**Target band gap of GaAlN2 (P4/mmm): determination of the strain along [001] under uniaxial stress**

Calculations with optB88-vdW in CP2K determine the strain along [001] under uniaxial stress at which the band gap of GaAlN2 (P4/mmm) comes to 0.718 eV, within 0.006 eV. The accessible settings are limited to -3, -2, -1 and 0 %.

At 0 %, the first result is 0.698 eV.

The first run sat at one end of the settings and fell short of the target. Only one side is left to search, so -1 % comes next, with 0.730 eV.

No setting meets the tolerance. The target 0.718 eV lies between the results for -1 % and 0 %, but neither is close enough. The nearest is -1 %, with 0.730 eV. Linear interpolation reaches the target at about -0.6 %.